The task was to set the biaxial strain in the (0001) plane so that PtSnS4 (P3m1) had a minimum direct gap of 2.086 eV, within 0.008 eV. Calculations with G0W0@LDA in ABINIT 10.8.3 answered it. A prior relaxation with PBE+D3(BJ) supplied the crystal structures. Runs were possible only at -0.8, 0, +0.8 and +1.6 %.

The first run was at +1.6 %. It gave 1.976 eV.

The first run sat at the edge of the available settings, and its value came out too low. That left one side to search. +0.8 % came next and gave 2.051 eV.

The direction was right and the step too short. So we tried 0 %, further on. The value was 2.091 eV.

The result was close enough to the target of 2.086 eV. The search ended after three runs.

Interpolating between the runs, exactly 2.086 eV would have been reached at about +0.100 %.